Among 13 crystals that contain vanadium, I looked for one with a mean nearest-neighbour distance of 2.529 Å to within 0.020 Å, running r2SCAN in the unnamed code on one candidate after the other. The table below gives the known mean atomic mass of each candidate.

| candidate | structure | mean atomic mass (u) |
|---|---|---|
| TiVC2 | P-6m2 | 30.71 |
| HfTiV2Si8 | Cm | 46.08 |
| VPtRu3Si5 | P4mm | 68.97 |
| V4Fe4Bi3Sb | P-43m | 97.99 |
| Ta2VB6 | R-3m | 53.08 |
| V7Ru | Im-3m | 57.21 |
| TaV | P4/mmm | 115.95 |
| NbV2BC2 | P3m1 | 38.27 |
| VO | rock salt | 33.47 |
| NbVO4 | Pmn2_1 | 34.64 |
| Ti3VCN3 | P4mm | 31.07 |
| V4C3 | Cmmm | 34.26 |
| VMoN | Imma | 53.63 |

Among crystals that contain vanadium, a higher mean atomic mass has mostly gone with a larger mean nearest-neighbour distance in earlier results, so the next candidate is chosen accordingly.

1. For NbV2BC2, the first candidate, the result is 2.129 Å.
2. Too low. The next candidate is VPtRu3Si5, whose mean atomic mass is higher at 68.97 u, and it gives 2.501 Å.
3. That is too low, so the next pick has a higher mean atomic mass: V4Fe4Bi3Sb, with 97.99 u. It gives 2.524 Å.

That result is within the tolerance of the target, so this is the crystal the search was after.